Among 9 crystals of space group F-43m, I looked for one with a band gap of 2.2 eV, within 0.1 eV, calculating the band gap with PBE+D3(BJ) in SIESTA for one candidate at a time. The mean atomic mass is already known for every candidate and is listed below:

```
candidate   mean atomic mass (u)
KAgGeF6                    37.07
AlInAs2                    72.91
BaNaSrClO6                 37.94
AlInBi2                   139.94
ZnIn4HgS8                  70.12
AlInP2                     50.94
KAgSiF6                    32.12
InAlSb2                    96.33
KAgSnF6                    42.19
```

The search was guided by a trend seen in earlier results for crystals of space group F-43m, namely that a higher mean atomic mass mostly comes with a smaller band gap.

The first candidate was KAgSiF6, for which the band gap came out as 3.4 eV. This value is too high. A higher mean atomic mass was called for, so I chose AlInAs2, at 72.91 u, which gave 0.7 eV. A linear estimate from the last two results gives a mean atomic mass of about 50.25 u. The closest remaining candidate is AlInP2, with 50.94 u, which gave 1.3 eV. To bring the value up, the next crystal needed a lower mean atomic mass. I took KAgGeF6, with 37.07 u, and the result was 2.1 eV. This crystal is therefore the one sought, found after four runs.